A crystal with the wanted effective hole mass among crystals that contain oxygen

I search 10 crystals that contain oxygen for an effective hole mass of 1.68 mₑ, within 0.05 mₑ. Each candidate gets its own PBEsol calculation in CP2K. Before these calculations, rev-vdW-DF2 serves to relax the crystal structures.

The table below lists the minimum direct gap of each candidate from earlier calculations.

```
candidate  structure  minimum direct gap (eV)
CdSn3O4         P4mm                     1.25
WMoO6         Pmc2_1                     2.27
WMoO4          P-6m2                     1.32
CdGeSn2O4         Cm                     0.68
WMo3O12           Pm                     2.18
ZnSn3O4         P4mm                     1.58
Sr2Pb2SO3       Fmm2                     0.49
Sn5O6         P2_1/c                     1.67
Ge5O6         P2_1/c                     2.08
MgSn3O4         P4mm                     1.72
```

For crystals that contain oxygen, earlier results show the minimum direct gap and the effective hole mass mostly rising together. I use this to pick the next candidate. For Sn5O6, the first candidate, the effective hole mass comes out at 0.76 mₑ. The value is too low. Next is WMoO6, with a larger minimum direct gap of 2.27 eV, and it gives 1.68 mₑ. That is within the tolerance, so this is the crystal the search was for.